This section asks one question. What biaxial strain in the (100) plane gives ZnCu2O4 (I4_1/amd) a volume per atom of 10.81 Å³, within 0.01 Å³? Runs with PBEsol in VASP settle it. We can compute results at -1.5, -1, -0.5 and 0 %, and at no other setting.

The search begins at 0 %, with a result of 10.89 Å³. The current result is too high. Because stretching a crystal usually gives it more volume, the search turned to -0.5 %, which gave 10.81 Å³. This meets the target of 10.81 Å³ within the tolerance. The search ends after two runs.